Among 14 crystals that contain germanium, we are looking for one with an effective hole mass of 0.511 mₑ, within 0.050 mₑ. We compute the effective hole mass for one crystal after another, using GLLB-SC in GPAW 26.7.0. The geometry of each crystal comes from an earlier relaxation with PBEsol. The table below lists the minimum direct gap for each candidate, taken from earlier calculations.

| candidate | minimum direct gap (eV) |
|---|---|
| SiGe5C6 (P31m) | 1.21 |
| Si3Ge5Sn2 (C2) | 1.20 |
| Si8GeSnC10 (Pm) | 2.12 |
| Si3GeSn2 (Imm2) | 0.45 |
| Ti2Pt2SiGe (R3m) | 1.85 |
| ZrGePb2N4 (Cm) | 3.66 |
| SrAlGeH (P3m1) | 2.08 |
| K2GeAs2 (Ibam) | 2.05 |
| Ge2Bi2Te4Se (Cm) | 0.65 |
| Si4GeC5 (I-4) | 3.20 |
| MgGa2GeN4 (I-4) | 3.45 |
| Si3GeSn2 (I-4m2) | 0.57 |
| Ge2SiN4 (R3m) | 3.73 |
| Si2GeC3 (P6_3mc) | 4.48 |

Among crystals that contain germanium, earlier results show that a larger minimum direct gap mostly comes with a larger effective hole mass. This guides which candidate we try next. We start with Si3Ge5Sn2, and its effective hole mass comes out as 0.112 mₑ. With the value below the target, Si8GeSnC10 is tried next for its larger minimum direct gap of 2.12 eV. The result is 0.656 mₑ. A straight line through the last two results puts the target at a minimum direct gap of about 1.87 eV. Of the crystals left, Ti2Pt2SiGe comes closest with 1.85 eV, and it gives 0.673 mₑ. Ti2Pt2SiGe doesn't follow the rule of thumb, since its result lies further from the target. So there is more to it than the minimum direct gap. Being too high, the result points towards a smaller minimum direct gap, so SiGe5C6 is tried next. Its minimum direct gap is 1.21 eV, and it yields 0.503 mₑ. So this crystal is the one we wanted, and we are done.